The aim is to find the shear strain between [1-100] and [0001] at which Sc3Al2N5 (R-3m) has a band gap of 0.309 eV, to within 0.004 eV. The runs use PBEsol in VASP. Only the settings 0, +1.5, +3 and +4.5 % are available, so the search is limited to these values.

We start at 0 % and get 0.365 eV. The value from the first run, made at the extreme setting, is too high. With only one direction left, we take +1.5 % next. The result is 0.336 eV.

From the last two runs, a linear estimate points to +2.9 %. Rounding to the nearest available setting, we run at +3 % and obtain 0.308 eV. This meets the target of 0.309 eV within the tolerance. The search is complete.